**The band gap of films that contain aluminium and a search for a set value**

There are 13 films that contain aluminium to choose from. We want one with a band gap of 4.54 eV, give or take 0.20 eV. We calculate one candidate at a time with r2SCAN in VASP 6.6.1. Below is the mean nearest-neighbour distance of each candidate. These numbers are from earlier calculations.

```
candidate,crystal structure,film,mean nearest-neighbour distance (Å)
TiAlNi2(110),Heusler,8.2 Å,2.4541
Al5Ni(001),P2/m,6.6 Å,2.6476
AlIn2As3(100),I-4m2,8.4 Å,2.5369
ScAlO3(11-20),R3c,7.6 Å,1.8935
TaAlO4(100),C2/m,11.6 Å,1.8597
TiAl2Co(11-20),R3m,5.7 Å,2.3914
Al5GaSb6(010),Cm,13.2 Å,2.6624
AlGa2As3(010),Imm2,6.0 Å,2.4375
Al2SbN(110),–,"9 Å, N at the surface",2.1526
Al2Si2O7(001),C2/c,4.4 Å,1.6216
Al5Mo(10-10),P6_322,12.7 Å,2.6800
Al5AsP4(100),Imm2,7.8 Å,2.3369
Ti3Al2Ga(100),C2/m,8.4 Å,2.7661
```

The choice was guided by earlier results for films that contain aluminium. In that group, those with a larger mean nearest-neighbour distance mostly have a smaller band gap.

1. The first candidate is Al5AsP4(100). Its band gap comes out as 1.75 eV.
2. The value is too low, so the next crystal needs a smaller mean nearest-neighbour distance. We try ScAlO3(11-20) (1.8935 Å) and get 4.27 eV.
3. A straight line through the last two results puts the target at a mean nearest-neighbour distance of about 1.8460 Å. Of the crystals left, TaAlO4(100) comes closest, at 1.8597 Å. It gives 4.44 eV.

The target is met by TaAlO4(100), at 4.44 eV. In total we made three runs.